LaIO (P4/nmm): finding the share of La replaced by Y that gives a target volume per atom

This section finds the share of La replaced by Y that gives LaIO (P4/nmm) a volume per atom of 24.19 Å³, within 0.07 Å³. All runs used MACE-MPA-0+D3(BJ) as implemented in MACE 0.3.16. Only 0, 25, 50, 75 and 100 % are available as settings for the runs.

We started at 0 %. This gives 25.35 Å³.

The first run, at one end of the range of settings, gave a value above the target. All remaining settings lay on one side of it. We therefore ran 25 % next, which gave 25.00 Å³.

From a straight line through the last two results, the target lies at about 83 %. At 75 %, the closest setting, the value is 24.23 Å³.

The target was 24.19 Å³, and this result is within the tolerance. The search ended after three runs.